Which biaxial strain in the (0001) plane brings the strain normal to the plane of Mn3Ga2InNi6 (P-3m1) to 1.107 %, within 0.200 %? The answer is sought with PBE in the unnamed code. Calculations are available only at the following settings: -2.4, -1.2, +1.2 and +2.4 %.

Starting at -2.4 %, the run gives 2.223 %.

So far the result is too high. It is known that a crystal that is stretched in a plane usually gets thinner across it. The search therefore continues with -1.2 % and obtains 1.000 %. With this value inside the tolerance, no further runs are needed.